Calculations with MACE-MPA-0 in MACE search 9 crystals that contain germanium for a maximum zone-centre phonon frequency without LO shift of 900.8 cm⁻¹, within 20.0 cm⁻¹. One candidate is calculated at a time. The following table shows the volume per atom for each candidate, taken from earlier calculations.

```
candidate           volume per atom (Å³)
TiNiGe (P4/nmm)                     14.2
InGe2Sb3Se8 (C222)                  26.3
Mg4SiGeO8 (P3m1)                    11.1
Zr2HfGe3O9 (P-3m1)                  14.8
HfWGeC (R3m)                        14.6
MgCu2GeSe2S2 (C2)                   21.5
Zr2HfGeS8 (P-4m2)                   20.6
NiPd2PtGe2 (P-4m2)                  15.0
Co8Si7Ge (Cm)                       11.8
```

In crystals that contain germanium, the volume per atom and the maximum zone-centre phonon frequency without LO shift mostly move in opposite directions, as earlier results show. Those with a larger volume per atom thus tend to have a lower maximum zone-centre phonon frequency without LO shift. This guided the search.

The search starts with InGe2Sb3Se8. The result is 169.1 cm⁻¹. This lies below the target. A smaller volume per atom is needed. Co8Si7Ge has 11.8 Å³ and gives 387.0 cm⁻¹. The result is below the target. So the next candidate has a smaller volume per atom: Mg4SiGeO8, at 11.1 Å³. It gives 894.3 cm⁻¹. This crystal is therefore the one sought.